Finding the biaxial strain in the (001) plane that gives SiGe2SnO8 (P-1) a set volume per atom

The biaxial strain in the (001) plane is sought at which the volume per atom of SiGe2SnO8 (P-1) comes to 10.101 Å³ (tolerance 0.010 Å³). Method: PBE in GPAW. The available settings are -0.5, 0, +0.5 and +1 %, and no others.

A first run at 0 % yields 9.972 Å³. The current value is too low. As stretching a crystal usually gives it more volume, +0.5 % is the setting to try next. It gives 10.039 Å³. A straight line through the last two runs reaches the target near +0.96 %. The nearest available setting, +1 %, gives 10.107 Å³. This is within the tolerance of the target, so the search ends.